Which strain along [111] under uniaxial stress brings the isotopically pure lattice thermal conductivity at 300 K of SiC (zinc blende) to 584 W/(m K), within 8 W/(m K)? Calculations with PET-OMAD-S+D3(BJ), carried out in UPET, settle this. Only the settings -3, -1.5, 0, +1.5 and +3 % can be computed.

We begin at 0 %. The result is 633 W/(m K).

This is too high. One run does not show which way to go, so a second run follows at -1.5 %. It gives 666 W/(m K).

That step took the result in the wrong direction. At +1.5 %, on the opposite side, the value is 580 W/(m K).

This lies within the tolerance. The search ends here.

The exact target of 584 W/(m K) would lie at roughly +1.39 %, by interpolation between the runs.